# Searching for a wanted minimum direct gap across crystals of space group C2

Here we search among 12 crystals of space group C2 for a minimum direct gap of 1.3 eV. A result within 0.2 eV counts as a match. We calculate the candidates one after another with LDA in CP2K. We already know the mean atomic mass of every candidate. It is shown in the table below.

```
candidate   mean atomic mass (u)
SnSiO4                        35
SiO2                          20
Ga4N3F3                       38
Sc3Al2InN6                    32
Ge2CO6                        28
Si2CO6                        18
B3SbO6                        25
Sn2CO6                        38
Al3Ga2As5                     60
SnC3O8                        24
Sc3Ga2InN6                    39
SnO2                          50
```

Earlier calculations on crystals of space group C2 show a trend that guides our choice: crystals of this kind with a higher mean atomic mass mostly have a smaller minimum direct gap. Our first choice is SnC3O8, and the calculation gives 3.1 eV. The result is above the target. Moving to a higher mean atomic mass leads to SnSiO4, whose mean atomic mass is 35 u. The calculation gives 3.2 eV. The result for SnSiO4 does not follow the rule of thumb and moves away from the target. So we should not rely on the mean atomic mass alone. The search continues. To bring the value down, a crystal with a higher mean atomic mass is needed. SnO2, with a mean atomic mass of 50 u, gives 2.6 eV. Since the value exceeds the target, the next candidate should have a higher mean atomic mass. The calculation for Al3Ga2As5, whose mean atomic mass is 60 u, gives 1.4 eV. This matches the target of 1.3 eV, so this crystal is the one we were looking for. The search took four runs.